For Ga6AgIr (P-6m2), I searched for the pressure that gives a lattice parameter c of 7.87 Å within 0.01 Å, using PBEsol in VASP. Only 0, 2, 4 and 6 GPa can be run, and nothing in between.

Starting at 0 GPa gives 8.12 Å. The value so far is too high. Since pressure usually shortens the lattice parameters, the next setting to try is 2 GPa, which gives 8.03 Å. A straight line through the last two runs hits the target at about 5.6 GPa. The nearest available setting is 6 GPa, which gives 7.87 Å. That is close enough to 7.87 Å to be within the tolerance, so no further runs are needed.